We search 11 nitrogen-doped crystals that contain oxygen for a substitution energy of 4.466 eV, within 0.030 eV, and calculate the substitution energy for one candidate at a time with MACE-MPA-0 in MACE 0.3.16. The table below lists the change in volume per atom for each candidate, taken from earlier calculations.

```
candidate	crystal structure	defect	change in volume (%)
Mg2CdO3	P-3m1	N-doped, cell of 24 atoms	0.13
Zn4SiSnO8	F-43m	N-doped, cell of 56 atoms	-0.27
Mg2ZnCdO4	P4/mmm	N-doped, cell of 32 atoms	-0.48
Lu2TaNbO8	P2	N-doped, cell of 24 atoms	2.92
Ba2LaCu3O7	Pmmm	N-doped, cell of 26 atoms	0.26
Sr2Cu3O5	Cmmm	N-doped, cell of 40 atoms	0.07
LaTaO4	Cmc2_1	N-doped, cell of 24 atoms	0.32
YNbO4	P2/c	N-doped, cell of 24 atoms	0.29
Ba3SnO	Pm-3m	N-doped, cell of 40 atoms	0.59
ZrO2	P4_2/nmc	N-doped, cell of 24 atoms	1.03
Ba3ZrSn2O9	P4/mmm	N-doped, cell of 30 atoms	0.33
```

Among nitrogen-doped crystals that contain oxygen, a larger change in volume per atom mostly goes with a higher substitution energy, according to earlier results. This guides which candidate I pick next.

The first candidate is N-doped Sr2Cu3O5, and its substitution energy is 3.626 eV.

With the result below the target, we turn to a larger change in volume per atom. The candidate N-doped Lu2TaNbO8 has a change in volume per atom of 2.92 % and gives 4.482 eV.

This matches 4.466 eV within the tolerance, so the search ends here after two runs.